**Strain along the line at right angles to a shortest lattice vector under uniaxial stress needed for a target minimum direct gap in MoSe2 (single layer)**

Task: find the strain along the line at right angles to a shortest lattice vector under uniaxial stress at which the minimum direct gap of MoSe2 (single layer) reaches 1.594 eV, within 0.010 eV. Calculations with PBEsol in GPAW 26.7.0. Runs are available only at -2.4, -1.2, 0, +1.2 and +2.4 %.

Initial setting 0 %, result 1.570 eV. Value too low. Probe at -1.2 % to find the direction: 1.623 eV. Between -1.2 % and 0 %, which are neighbours among the available settings, the result passes 1.594 eV, but neither run is within tolerance. Best available: 0 %, 1.570 eV. Estimated crossing by linear interpolation: about -0.5 %.